Question: at which biaxial strain in the (001) plane does the band gap of Ag4Br3Cl (Pm-3m) reach 1.28 eV, within 0.01 eV? Calculations with HSE06 in PySCF answer it. A relaxation with PBE preceded these calculations. The set of possible settings is fixed. It consists of -2.4, -1.6, -0.8 and 0 %.

The first run is at 0 %. It gives 1.40 eV. The first run used a setting at one end of the range. Its result was too high. Only settings on one side remain. The next run uses -1.6 % and gives 1.28 eV. The tolerance is met. The search stops here.